For Sr3Ca3Au2Hg2 (Amm2), the biaxial strain in the (001) plane is varied until the density is 6.361 g/cm³ within 0.010 g/cm³. Each run is a PBEsol calculation in VASP. The settings open to us are limited to -1, 0, +1 and +2 %.

Run one is at 0 % and gives 6.430 g/cm³. Stretching a crystal usually lowers its density. With the current value too high, that points to +2 %, which gives 6.301 g/cm³. A straight line through the last two runs reaches the target at about +1.1 %. The nearest available setting is +1 %, which gives 6.365 g/cm³. Close enough to 6.361 g/cm³, and the search stops here.